# Screening crystals of space group P-3m1 for a given c-axis lattice thermal conductivity at 300 K

Among 16 crystals of space group P-3m1, one is sought whose c-axis lattice thermal conductivity at 300 K equals 7.9 W/(m K) within 0.3 W/(m K). Each candidate is calculated in turn with PBEsol in VASP. Values of the Debye temperature for the candidates are known from earlier calculations and are collected below.

| candidate | elastic Debye temperature (K) |
|---|---|
| BaMg2Bi2 | 198.2 |
| Ba3HfSn2O9 | 492.4 |
| CaCd2P2 | 326.5 |
| Mg3P2 | 446.5 |
| Sc2AlN3 | 916.3 |
| BaCd2As2 | 234.8 |
| Hf2SN2 | 411.3 |
| Ca2MgSe3 | 340.4 |
| SrMg2Bi2 | 209.6 |
| Li2HfN2 | 629.0 |
| BaMg2As2 | 318.2 |
| Li2ZrN2 | 790.9 |
| BaMg2Sb2 | 249.3 |
| Sc2InN3 | 671.8 |
| NaLi2LaBi2 | 238.6 |
| Sc2Al3InN6 | 833.2 |

Earlier results for crystals of space group P-3m1 show that those with a higher Debye temperature mostly have a higher c-axis lattice thermal conductivity at 300 K. This guides the choice of candidates.

The calculation for CaCd2P2, the first candidate, gives 3.0 W/(m K).

Since the result is below the target, a crystal with a higher Debye temperature is chosen next. This is Ba3HfSn2O9, whose Debye temperature is 492.4 K, and its result is 4.8 W/(m K).

Drawing a straight line through the two most recent results points to a Debye temperature near 778.1 K. Among the crystals left, Li2ZrN2, at 790.9 K, is nearest, and its result is 7.8 W/(m K).

Since this result is within the tolerance of the target value, the search among the candidates is complete.